### Searching among crystals that contain cobalt for a target density

Goal: find which of 9 crystals that contain cobalt has a density of 9.119 g/cm³, within 0.200 g/cm³. We calculate the density one candidate at a time with PET-OMat-S in UPET. The candidates with their known mean atomic mass:

| candidate | mean atomic mass (u) |
|---|---|
| MnFe2Co4Ni5 (Pmmm) | 58.0 |
| Nb2GaCo3 (P6_3/mmc) | 72.1 |
| Fe2CoNi (I-4m2) | 57.3 |
| Al3Co2Cu (C2/m) | 43.7 |
| Co2Cu3IrWMo (Pm) | 97.6 |
| Co3Ge (Cu3Au type) | 62.4 |
| CoCuPt2 (R-3m) | 128.2 |
| Co2PdPt (Cmmm) | 104.8 |
| Co2Sb2PS (Pm) | 70.7 |

Earlier work on crystals that contain cobalt suggests a rule of thumb: where the mean atomic mass is higher, the density is mostly higher too. We follow it here.

1. Run 1 is Co2PdPt, and the density comes out as 13.031 g/cm³.
2. The last result is above the target, so the search moves to a lower mean atomic mass. Co2Sb2PS, with 70.7 u, gives 6.917 g/cm³.
3. Below target. Next is Co2Cu3IrWMo, with a higher mean atomic mass (97.6 u). Result: 12.563 g/cm³.
4. From a straight line through the last two results, we'd want a mean atomic mass near 81.2 u. Nb2GaCo3 comes nearest (72.1 u) and gives 8.972 g/cm³.

That settles it: this is the crystal we were looking for.